## Finding the biaxial strain in the (010) plane that gives Ti2NiPtSi2 (Pmn2_1) the wanted density

At which biaxial strain in the (010) plane does the density of Ti2NiPtSi2 (Pmn2_1) come to 8.056 g/cm³, within 0.010 g/cm³? We answer this with calculations using PBEsol in Quantum ESPRESSO 7.5. The settings available for the runs were -1.5, -0.75, 0, +0.75 and +1.5 %, and no others.

Starting with 0 %, we get 8.193 g/cm³. The value so far is too high. Since stretching a crystal usually lowers its density, the next setting should lie on the side that corrects this, so we try +0.75 %, which gives 8.123 g/cm³.

Drawing a straight line through the last two results, we expect the target at about +1.47 %. The nearest setting we can use is +1.5 %. It gives 8.055 g/cm³. Since the result now agrees with the target within the tolerance, no further runs are needed.